# Setting the lattice parameter c of Ru (hcp) by pressure

At which pressure does the lattice parameter c of Ru (hcp) reach 4.276 Å, within 0.002 Å? Calculations with PBE in GPAW are used to find out. Runs can be done only at 0, 2.5, 5, 7.5 and 10 GPa, and at no other settings.

We start at 0 GPa, which gives 4.287 Å. So far the result is too high, and pressure usually shortens the lattice parameters. That points to 2.5 GPa, and the run there gives 4.277 Å. This result is within tolerance, and the search is done.